Problem: at which share of Mg replaced by Li does the mean nearest-neighbour distance of BaCaMg2Zn2 (Amm2) reach 3.011 Å, within 0.004 Å? We answer this with PBE calculations in SIESTA. Calculations are available only at the following settings: 0, 25, 50, 75 and 100 %.

A first calculation at 0 % returns 3.079 Å. Here the first result is too high, and it came from an extreme setting. That leaves settings on one side only. Taking 50 % next, we obtain 3.037 Å. Fitting a straight line to the last two results puts the target at roughly 81 %. Running at 75 %, the nearest setting, gives 3.009 Å. The search ends at 75 % with 3.009 Å, after three runs.

All of the runs discussed in the steps above are summarised in the table that follows, in the order they were made.

```
share replaced (%)  mean nearest-neighbour distance (Å)
0                                                 3.079
50                                                3.037
75                                                3.009
```